We seek the strain along [11-20] under uniaxial stress at which the minimum direct gap of LaCuO2 (R-3m) equals 2.90 eV to within 0.01 eV. The calculations use MS1 as implemented in VASP. Runs are limited to 0, +1, +2 and +3 %, and no intermediate settings are available.

The first run, at +2 %, gives 2.84 eV. Because this is below the target and one run cannot show the trend, a second run at +1 % is needed. It yields 2.87 eV.

The last two results define a straight line that meets the target at about 0.0 %. At 0 %, the nearest setting available, the value is 2.90 eV. This lies within the tolerance, and the search is complete after three runs in total.